**Value of pressure giving a required lattice parameter a for Si7SnC8 (Cm)**

Which pressure gives Si7SnC8 (Cm) a lattice parameter a of 21.6282 Å, within 0.0100 Å? This is determined with GFN1-xTB in tblite. The available settings are limited to 0, 3, 6 and 9 GPa.

The first run, at 0 GPa, gives 21.7335 Å.

The current value is too high. It is known that pressure usually shortens the lattice parameters. The next setting is therefore 3 GPa, giving 21.6295 Å. This is within the tolerance. The search is complete after two runs.